AlGa2As2P (P3m1): dependence of the volume per atom on biaxial strain in the (11-20) plane

Target: a volume per atom of 21.541 Å³ (tolerance 0.050 Å³) for AlGa2As2P (P3m1), adjusted through the biaxial strain in the (11-20) plane. Method: SCAN, VASP 6.6.1. The computed settings are restricted to -1.5, -0.75, 0, +0.75 and +1.5 %.

A first run was made at 0 %. It gives 21.885 Å³. It is known that stretching a crystal usually gives it more volume. As the value so far is too high, the next run used −1.5 % and yielded 21.431 Å³. With the target between the values at −1.5 % and 0 %, the next setting is −0.75 %. The result is 21.659 Å³. The target of 21.541 Å³ lies between the results for the neighbouring settings −1.5 % and −0.75 %, but neither is within the tolerance. The closest is −1.5 %, with 21.431 Å³. Linear interpolation between the two results reaches the target at about −1.14 %.